To find the biaxial strain in the (0001) plane giving Ge3N4 (P6_3/m) a band gap of 1.645 eV (tolerance 0.030 eV), a series of PBE calculations was carried out in GPAW 26.7.0. The settings open to calculation are limited to -1, 0, +1 and +2 %.

Starting at -1 %, the result is 2.054 eV.
With the first result too high at an end of the range, only one side of the settings was left to try. Setting +1 % came next and yielded 1.632 eV.
The result is within the tolerance, and no further runs are needed.
By interpolation, a value of exactly 1.645 eV corresponds to about +0.94 %.